Screening crystals of three elements by effective electron mass

Among 11 crystals of three elements, one with an effective electron mass of 0.938 mₑ, within 0.050 mₑ, is wanted. The calculations are done with mBJ in VASP, candidate by candidate. Before these calculations, the structures had been relaxed with another method, PBEsol. The table below collects the band gap of the candidates, taken from earlier calculations.

\begin{tabular}{lr}
\hline
candidate & band gap (eV) \\
\hline
ZnCd2Se3 (I-4m2) & 2.1 \\
B8P7N (P3m1) & 1.5 \\
ZnCd4Te5 (R3m) & 1.8 \\
RbLuTe2 (I4/mcm) & 2.4 \\
ScAl3O6 (R3) & 6.5 \\
K2PtS2 (Immm) & 2.0 \\
MgCo2O3 (P3m1) & 1.9 \\
Zr3Hf2O10 (C2/m) & 4.7 \\
YOF (R-3m) & 6.6 \\
BeSnO2 (I-42d) & 1.2 \\
LiAu7O4 (C2/m) & 0.8 \\
\hline
\end{tabular}

In earlier results for crystals of three elements, the band gap and the effective electron mass mostly rise together, so a larger band gap points to a larger effective electron mass. This guides the choice. The search starts with Zr3Hf2O10, which gives 1.287 mₑ. Since the result is above the target, we look for a smaller band gap. RbLuTe2, at 2.4 eV, gives 0.907 mₑ. That is close enough to 0.938 mₑ, and the search among the crystals is complete.